The elastic constant C11 of crystals with the half-Heusler structure and the search for a set value

Which of 8 crystals with the half-Heusler structure has an elastic constant C11 of 96 GPa, within 10 GPa? We calculate the elastic constant C11 with HSE06 in the unnamed code, one candidate at a time.

From earlier calculations, the volume per atom of each candidate is known:

| candidate | volume per atom (Å³) |
|---|---|
| TiNiGe | 14.7 |
| TiPtGe | 17.4 |
| ZrNiGe | 16.6 |
| InNiSn | 19.5 |
| InCuSn | 21.8 |
| CoPtSi | 13.4 |
| InAuSn | 24.5 |
| PtRhSi | 14.6 |

Earlier results for crystals with the half-Heusler structure give a useful rule. A larger volume per atom mostly comes with a lower elastic constant C11. So the volume per atom guides the choice. For CoPtSi, the first candidate, the elastic constant C11 is 403 GPa. Above the target. Next candidate: InCuSn, with a larger volume per atom of 21.8 Å³. Result: 101 GPa. This crystal meets the target of 96 GPa. The search ends after two runs.